Question: which of 8 crystals of space group P4mm has a band gap of 1.42 eV, within 0.06 eV? We calculate the band gap one candidate at a time, using G0W0@PBE in VASP. We did not relax the structures again here. They had already been relaxed with rev-vdW-DF2. Each candidate comes with a known mean atomic mass, shown here.

| candidate | mean atomic mass (u) |
|---|---|
| GeSnO2 | 55.8 |
| Pb2SeS | 131.4 |
| MgSnO2 | 43.8 |
| MgGeO2 | 32.2 |
| LiSbO2 | 40.2 |
| GePbO2 | 78.0 |
| SnPbO2 | 89.5 |
| ZnSnO2 | 54.0 |

For crystals of space group P4mm, earlier results link mean atomic mass and band gap. As the mean atomic mass rises, the band gap usually falls. The choice follows that link. First up is LiSbO2, with a band gap of 2.45 eV. The result is above the target. The next candidate should have a higher mean atomic mass. We take GePbO2, whose mean atomic mass is 78.0 u, and get 1.45 eV. This crystal meets the target of 1.42 eV within the tolerance. We stop here, after two runs.